# Dependence of the mean nearest-neighbour distance of BaZrAl2O6 (R32) on pressure

Target: mean nearest-neighbour distance of BaZrAl2O6 (R32) equal to 2.009 Å ± 0.001 Å, varying the pressure. Method: PBE, run in Quantum ESPRESSO 7.5. The set of permitted settings is restricted to 0, 2, 4 and 6 GPa.

A first calculation at 0 GPa returns 2.017 Å.

Present result: too high. Relevant relation: pressure usually brings the atoms closer together. Next setting: 2 GPa. Result at 2 GPa: 2.009 Å. With this result the target of 2.009 Å is reached within the tolerance, and the search stops.